## Finding the biaxial strain in the (11-20) plane that gives ZnTe (P6_422) the volume per atom we want

The question was at which biaxial strain in the (11-20) plane the volume per atom of ZnTe (P6_422) reaches 25.666 Å³, within 0.080 Å³. I answered it with r2SCAN calculations in VASP 6.6.1. For the setting itself, the options are limited to -3.6, -2.4, -1.2 and 0 %.

The first run, at 0 %, gave 25.885 Å³. With the current value too high, and given that stretching a crystal usually gives it more volume, the sensible next step was -2.4 %. It produced 25.142 Å³.

Going by a straight line through the last two points, about -0.7 % should hit the target. The nearest setting, -1.2 %, gave 25.498 Å³. Neither of the adjacent settings -1.2 % and 0 % gets within the tolerance, although 25.666 Å³ lies between what they give. The best of them is -1.2 %, with 25.498 Å³. By linear interpolation the target would be reached at about -0.7 %, which is not one of the available settings.